## Adjusting the pressure to reach a target lattice parameter b in Si2SnO6 (C2)

For Si2SnO6 (C2), we want to find the pressure at which the lattice parameter b comes to 4.97 Å, within 0.02 Å. We answer this with calculations using PET-OMat-S in UPET 0.3.1. The settings available to us are limited to 0, 3, 6 and 9 GPa, so the search has to stay within these values.

We begin at 6 GPa. This first run gives 4.69 Å.

Let us use what we know from physics. The current value is too low, and pressure usually shortens the lattice parameters. That points us toward 0 GPa, and the calculation gives 4.98 Å.

We have reached 4.97 Å within the tolerance, and the search ends here.